### A target refractive index among crystals that contain sulfur

The task is to find, among 8 crystals that contain sulfur, a crystal with a refractive index of 2.198, to within 0.009. Each candidate is calculated separately with r2SCAN+D4 in the unnamed plane-wave code. These calculations start from structures relaxed with r2SCAN.

Previous calculations provide the band gap of each candidate. The table lists them.

| candidate | structure | band gap (eV) |
|---|---|---|
| Ga2S3 | Cc | 2.3 |
| ZnS | R3m | 2.8 |
| Zn2SeS | R3m | 2.1 |
| CuAg2C3S3N3 | Cm | 2.4 |
| ZnS | P6_3mc | 2.7 |
| In2TeS | Pmn2_1 | 1.5 |
| CdS | R3m | 1.6 |
| AlGaAg2S4 | I-4 | 2.0 |

For crystals that contain sulfur, earlier results link a larger band gap to a lower refractive index in most cases. The choice of candidates follows this rule.

We start with Zn2SeS and obtain a refractive index of 2.423. The value is too high. CuAg2C3S3N3, with a larger band gap of 2.4 eV, comes next and gives 1.934. The last two results, joined by a straight line, point to a band gap near 2.2 eV. Running Ga2S3, whose band gap of 2.3 eV is the nearest among those left, gives 2.337. The search ends without a match. Based on the results so far and the search rule, the wanted crystal should have a band gap between 2.3 eV and 2.4 eV, but none of the untried candidates falls in that range. The closest result came from Ga2S3, with 2.337.